At which biaxial strain in the (010) plane does Sb4Te3Se3 (Pmn2_1) have an effective hole mass of 0.718 mₑ, within 0.006 mₑ? Calculations with PBE+D3(BJ) in VASP provide the answer. Runs exist for -0.5, 0, +0.5 and +1 % and for no other settings, so the question has to be answered on this grid.

We start at 0 % and obtain 0.755 mₑ.

We are above the target, and with only one run the way forward is not clear. At +1 % the value is 0.721 mₑ. This agrees with the target within the tolerance, which concludes the search.